Among 8 crystals of four elements, I looked for one with a formation energy of -0.71 eV/atom within 0.02 eV/atom, calculating the formation energy with PBE in GPAW for one candidate at a time. Table 1 lists the volume per atom of each candidate, taken from earlier calculations.

| candidate | structure | volume per atom (Å³) |
|---|---|---|
| Li2Cd4AuPt | R3m | 18.25 |
| HfVCo2Si2 | Pmc2_1 | 13.36 |
| GaInBiAs | R3m | 31.32 |
| BaFeCO2 | P4/mmm | 13.04 |
| BeCd3Te2Se2 | P3m1 | 29.32 |
| TaCoPtRu | P4mm | 14.59 |
| MnAlPtSn | F-43m | 17.41 |
| MgZnGeO3 | P3m1 | 13.61 |

For crystals of four elements, previous results indicate that the formation energy is mostly higher when the volume per atom is larger. This guided my selection.

1. I started the search with BeCd3Te2Se2, whose formation energy came out as -0.47 eV/atom.
2. With the result too high, I selected Li2Cd4AuPt, which has a smaller volume per atom of 18.25 Å³. It yielded -0.32 eV/atom.
3. With Li2Cd4AuPt, the value went the wrong way, despite the rule of thumb. I conclude that the volume per atom is not all that counts, and I continued with the remaining candidates. Since the result is above the target, the next candidate was BaFeCO2, with a smaller volume per atom of 13.04 Å³. This gave -0.70 eV/atom.

At -0.70 eV/atom, the -0.71 eV/atom target is met by BaFeCO2. In all, the search required three runs.